Calculations with LDA in VASP 6.6.1 serve to find the biaxial strain in the (110) plane at which the mean nearest-neighbour distance of GaSb (zinc blende) equals 2.634 Å within 0.001 Å. No settings other than 0, +0.8, +1.6 and +2.4 % were accessible to the calculations.

A first calculation at +2.4 % gives 2.641 Å.

The result is too high, and because stretching a crystal usually moves its atoms apart, the search moves to +0.8 %, where the value is 2.629 Å.

A straight line through the last two runs reaches the target at about +1.47 %. The nearest available setting, +1.6 %, gives 2.635 Å.

The search thus ends after three runs, the target of 2.634 Å being met within the tolerance.